The question is which of 9 crystals that contain technetium has a Young's modulus of 293.72 GPa, within 10.00 GPa. The Young's modulus is calculated with PBEsol in VASP, one candidate at a time.

For each candidate the volume per atom is already known from earlier calculations, and these values are collected in the following table.

| candidate | volume per atom (Å³) |
|---|---|
| TcO3 (ReO3 type) | 12.868 |
| TcSi (P2_13) | 13.215 |
| RbTcO4 (I4_1/a) | 18.486 |
| RbKTc2O8 (I-4) | 17.656 |
| NiTc3 (Cu3Au type) | 13.033 |
| TiTc (CsCl type) | 14.417 |
| TlTcO4 (I4_1/a) | 17.453 |
| Ni3Tc (Cu3Au type) | 11.300 |
| KTcO4 (I4_1/a) | 16.775 |

The choice is guided by earlier results for crystals that contain technetium, in which the Young's modulus mostly falls as the volume per atom rises.

The search opens with TlTcO4, for which the result is 22.82 GPa. Since the result lies below the target, the next candidate should have a smaller volume per atom. The crystal NiTc3, with 13.033 Å³, gives 378.91 GPa. The last two results, taken on a straight line, point to a volume per atom of about 14.090 Å³, so TiTc is chosen, whose volume per atom of 14.417 Å³ is closest among those left. It gives 223.99 GPa. By a linear estimate from the last two results, the target corresponds to a volume per atom near 13.794 Å³. The closest remaining candidate is TcSi (13.215 Å³), which yields 296.42 GPa. The value is close enough to the target of 293.72 GPa, so the search ends with this crystal.